A search among crystals of space group Cm that contain phosphorus for a prescribed effective hole mass

Among 10 crystals of space group Cm that contain phosphorus, we seek one with an effective hole mass of 0.25 mₑ to within 0.01 mₑ, calculating the effective hole mass with PBE+D3 in CP2K for one candidate at a time. For each candidate, the band gap is already available from earlier calculations and is reported below.

| candidate | band gap (eV) |
|---|---|
| AlIn2AsP2 | 0.651 |
| AlGa6InAs6P2 | 0.387 |
| Al7InSb4As2P2 | 0.695 |
| Al3InSb2AsP | 0.757 |
| Al5InAs2P4 | 1.092 |
| Cd2SbPS6 | 1.131 |
| Al2InAsP2 | 1.343 |
| Al4In8SbAsP10 | 0.557 |
| Al5In3Sb4As2P2 | 0.408 |
| Al2GaAs2P | 1.518 |

Earlier results for crystals of space group Cm that contain phosphorus indicate that those with a larger band gap mostly also have a larger effective hole mass, and this trend guides the choice of candidates.

Al5In3Sb4As2P2 is calculated first and gives 0.17 mₑ. The result is below the target, so Al4In8SbAsP10, with a larger band gap of 0.557 eV, is calculated next and gives 0.18 mₑ. As this falls short of the target, a crystal with a larger band gap is chosen next: Al7InSb4As2P2, with 0.695 eV, which gives 0.25 mₑ. As this matches the target within the tolerance, the crystal sought has been found and the search terminates.